Substitution energy across tin-doped crystals that contain nickel: locating a target value

To find a crystal with a substitution energy of 3.821 eV within 0.090 eV among 9 tin-doped crystals that contain nickel, candidates are calculated one after another with r2SCAN in the unnamed plane-wave code. The table below lists the change in volume per atom of every candidate, taken from earlier calculations.

| candidate | crystal structure | defect | change in volume (%) |
|---|---|---|---|
| HfNi2Si2 | I4/mmm | Sn-doped, cell of 25 atoms | 3.418 |
| CoNi3MoSi7 | R3m | Sn-doped, cell of 36 atoms | 2.364 |
| MnNiF6 | R-3 | Sn-doped, cell of 32 atoms | 3.186 |
| NiSi | P2_13 | Sn-doped, cell of 32 atoms | 2.920 |
| NiPdSi | P-62m | Sn-doped, cell of 27 atoms | 2.919 |
| Al3Ni2 | P-3m1 | Sn-doped, cell of 30 atoms | 1.565 |
| NiSb | NiAs type | Sn-doped, cell of 32 atoms | -0.192 |
| NiPdGe | P4/nmm | Sn-doped, cell of 24 atoms | 2.255 |
| AlNi | CsCl type | Sn-doped, cell of 32 atoms | 3.902 |

Earlier results show a trend among tin-doped crystals that contain nickel: the change in volume per atom and the substitution energy mostly rise together, so a larger change in volume per atom points to a higher substitution energy. The candidates are chosen accordingly.

1. First, Sn-doped HfNi2Si2 is calculated, giving a substitution energy of 2.180 eV.
2. With the result below the target, the search moves to a larger change in volume per atom and takes Sn-doped AlNi (3.902 %), which gives 3.769 eV.

This is the crystal that matches 3.821 eV, found after two runs.